Search for a target electron affinity among films with (001) faces

This section searches 10 films with (001) faces for an electron affinity of 3.9 eV, with a tolerance of 0.1 eV. The electron affinity of each candidate is computed in turn with GPAW at the PBE level. The table below lists the band gap of each candidate, taken from earlier calculations.

| candidate | crystal structure | film | band gap (eV) |
|---|---|---|---|
| HfNF(001) | P-1 | 5.3 Å | 2.2 |
| Zr3Ti3Se4O8(001) | – | 8 Å, Se at the surface | 1.0 |
| BaZrS3(001) | Pnma | 7.0 Å | 1.7 |
| KSbS2(001) | C2/c | 14.8 Å | 1.4 |
| HfSnO4(001) | P2/c | 5.3 Å | 2.0 |
| SrMoO4(001) | I4_1/a | 9.1 Å | 3.6 |
| MoSBr(001) | F-43m | 10.1 Å | 0.7 |
| ZrSnO4(001) | I4_1/amd | 3.4 Å | 0.9 |
| TiO2(001) | P4_2/mnm | 8.9 Å | 2.5 |
| RbH(001) | rock salt | 15.1 Å | 2.9 |

Earlier results for films with (001) faces show that those with a larger band gap mostly have a smaller electron affinity. This was used to guide the choice.

The first candidate is MoSBr(001), with an electron affinity of 4.3 eV. Because the result is too high, Zr3Ti3Se4O8(001) is calculated next, as its band gap of 1.0 eV is larger. It gives 5.1 eV. Contrary to the rule of thumb, Zr3Ti3Se4O8(001) gives a value further from the target, so band gap is not the only factor. Because the result is too high, HfSnO4(001) is calculated next, as its band gap of 2.0 eV is larger. It gives 3.9 eV. The result matches the target of 3.9 eV, so this is the crystal sought. The search took three runs.